**GaInN2 (R-3m): adjusting biaxial strain in the (0001) plane to reach a given band gap**

The question is which biaxial strain in the (0001) plane gives GaInN2 (R-3m) a band gap of 1.82 eV, allowing a deviation of 0.02 eV. I answer it with GPAW 26.7.0, at the HSE06@PBE level. The structures used here had been relaxed beforehand with PBEsol, not with the method of the calculations themselves. Only the settings -3.6, -2.4, -1.2 and 0 % are open to calculation.

Beginning with 0 %, I get 1.54 eV.

The first run used a setting at one end of the available range, and its result was too low. Only the settings on one side of it are left, so I run -1.2 % next. It gives 1.71 eV.

On a straight line through the last two runs the target lies at about -2.0 %, so I go to -2.4 %, the nearest setting on offer. It gives 1.81 eV.

With this value inside the tolerance, the search is complete after three runs.